# Finding a crystal with a chosen minimum direct gap among crystals that contain sodium

The question is which of 12 crystals that contain sodium has a minimum direct gap of 5.764 eV, within 0.200 eV. The minimum direct gap is calculated for one candidate at a time with GLLB-SC in GPAW. The structures used here come from an earlier relaxation with PBEsol. Already known for all candidates is the mean atomic mass. It appears in the table.

| candidate | structure | mean atomic mass (u) |
|---|---|---|
| Na2O | antifluorite | 21 |
| Na4Br3Cl | Pm-3m | 46 |
| NaBiO3 | R-3 | 56 |
| Na2HgO2 | I4/mmm | 56 |
| NaZnF3 | Pnma | 29 |
| KNaSe | Pnma | 47 |
| NaInSe2 | R-3m | 74 |
| Na2In2GeS6 | Cc | 49 |
| NaZnSiHO4 | P2_12_12_1 | 23 |
| Na3SbS3 | R3c | 41 |
| Na3CuO2 | Ibam | 27 |
| NaLi2H3 | P-3m1 | 7 |

For crystals that contain sodium, the mean atomic mass and the minimum direct gap tend to move in opposite directions. A higher mean atomic mass usually means a smaller minimum direct gap. The search uses this pattern.

1. Candidate one is Na3CuO2. The calculated value is 3.490 eV.
2. The target is higher. Hence Na2O is tried, whose mean atomic mass is lower at 21 u. Its value is 5.745 eV.

This is the crystal sought. The search stops after two runs.